The question is which strain along [1-100] under uniaxial stress brings the mean nearest-neighbour distance of Si (P6_3/mmc) to 2.352 Å, within 0.001 Å. Each run uses PBEsol in VASP. Only the settings -1.2, 0, +1.2 and +2.4 % are available for runs.

The first run, at 0 %, gives 2.348 Å.

It is known that stretching a crystal usually moves its atoms apart. With the current value too low, the next setting is +2.4 %, giving 2.357 Å.

A linear estimate from the last two runs puts the target near +1.1 %. The closest setting, +1.2 %, yields 2.352 Å.

This is within tolerance. Result: 2.352 Å at +1.2 %, after three runs.